The search looks among 10 crystals of space group Cc for one with a volume per atom of 23.1 Å³, within 0.4 Å³. Candidates are calculated one by one with PET-OMat-S+D3(BJ) in UPET.

For each candidate, the mean atomic mass is known in advance:

| candidate | mean atomic mass (u) |
|---|---|
| GaIn2As3 | 87.4 |
| Cd4GeS6 | 65.0 |
| ZnInSiN3 | 41.7 |
| AsOF | 36.6 |
| Hg2SeS | 128.1 |
| Al2GaP3 | 36.1 |
| In2S3 | 65.2 |
| In3AsP2 | 80.2 |
| Al2S3 | 30.0 |
| BiSbSe3 | 113.5 |

Among crystals of space group Cc, a higher mean atomic mass has mostly gone with a larger volume per atom in earlier results. The search uses this to pick the next candidate.

In3AsP2 comes first and gives a volume per atom of 26.5 Å³. With the value too high, the next candidate is Cd4GeS6, with a lower mean atomic mass (65.0 u). It yields 23.3 Å³. This is the crystal that was looked for, and the search ends.